## Finding the pressure that gave Sr2TiNbO6 (P4/mmm) a set density

Calculations with PBE in Quantum ESPRESSO 7.5 were used to find the pressure that brought the density of Sr2TiNbO6 (P4/mmm) to 5.50 g/cm³, within 0.02 g/cm³. Runs were possible only at 0, 2, 4 and 8 GPa.

Started at 0 GPa. Result: 5.34 g/cm³. Since the value was too low and pressure raises the density, the setting was moved to 4 GPa. That run gave 5.46 g/cm³. Right direction, too short a step. Continued to 8 GPa: 5.57 g/cm³. The search stopped without success. Runs at the neighbouring settings 4 GPa and 8 GPa fell on either side of the target, 5.50 g/cm³, both outside the tolerance. 4 GPa was the closer, with 5.46 g/cm³. By linear interpolation the target corresponded to about 5.5 GPa.